Shear strain ε_xy needed for the target energy above the undeformed crystal of CaS (rock salt)

This report tracks a search for the shear strain ε_xy that brings the energy above the undeformed crystal of CaS (rock salt) to 0.7 meV/atom within 0.1 meV/atom, using PBE in the unnamed plane-wave code. The available settings are limited to +0.29, +0.57, +0.86, +1.14, +1.43 and +1.71 %.

The first result, at +1.71 %, is 2.9 meV/atom. So far the result is too high, and the energy rises as the crystal is deformed further. The search therefore moves to +0.86 %, giving 0.7 meV/atom. The target, 0.7 meV/atom, is met within tolerance. Search complete.